**Determination of the pressure at which CsCaF3 (cubic perovskite) attains a prescribed density**

It is asked at which pressure the density of CsCaF3 (cubic perovskite) reaches 4.26 g/cm³, within 0.02 g/cm³. The question is answered by calculations with PET-OMat-S in UPET 0.3.1. The settings open to calculation are restricted to 0, 2, 4 and 6 GPa.

The search is begun at 0 GPa, where 3.97 g/cm³ is obtained. Because the current result is too low and pressure raises the density, the search proceeds to 2 GPa. The value found there is 4.13 g/cm³. A linear estimate from the last two runs places the target at about 3.6 GPa. The run is therefore made at 4 GPa, the nearest available setting, and yields 4.27 g/cm³. The tolerance is thereby met, and no further runs are needed.